## Share of Sb replaced by As required for a given volume per atom in LaSb (rock salt)

The search determines the share of Sb replaced by As at which the volume per atom of LaSb (rock salt) reaches 32.49 Å³ to within 0.30 Å³, using PET-OMAD-S calculations in UPET. The computed data cover only the settings 0, 25, 50, 75 and 100 %.

At 50 % the result is 31.55 Å³. This is too low, and the direction is not yet known, so a second run is made at 100 %, giving 28.91 Å³. By a straight line through the two latest runs, the target lies at about 32 %, so 25 % is next, giving 33.05 Å³. The search finds no suitable setting. Results for 25 % and 50 %, which are neighbours, bracket 32.49 Å³ without either falling within the tolerance. Interpolating linearly between them gives about 34 %, while the closest actual setting is 25 %, at 33.05 Å³.